This page records a search for the share of Si replaced by Pb that gives SiGeSn2 (P3m1) a mean nearest-neighbour distance of 2.5966 Å, within 0.0050 Å. All runs were made with r2SCAN in VASP. No settings other than 0, 25, 50, 75 and 100 % are accessible for the runs.

The search is started at 100 %, where 2.7332 Å results.

Too high a value was returned by the first run, made at an extreme setting. This left settings on a single side, of which 50 % was taken next. It gave 2.6169 Å.

The last step went the right way but not far enough, so 0 % is tried next. It gives 2.5870 Å.

Linear estimation from the last two runs points to about 16 %, so 25 % is used as the nearest setting. This yields 2.5994 Å.

The result lies close enough to the target, and no further runs are needed. In total, four runs were made.